**Which thickness of a film with (11-20) faces gives GaCdSbSe (R3m) the ionisation energy we want?**

I want the ionisation energy of GaCdSbSe (R3m) to come to 5.65 eV, within 0.02 eV, and I search for the thickness of a film with (11-20) faces that achieves this with HISS+SOC calculations in the unnamed code. All calculations start from structures relaxed with another method, HSE06. You can choose among 6.5, 10.8, 15.1 and 19.4 Å, since these are the settings at which runs can be done.

I start at 10.8 Å and get 5.51 eV.

The value is below the target. With a single run I cannot tell the direction, so I try 6.5 Å next and get 5.65 eV. Close enough: the search finishes here, after two runs in total.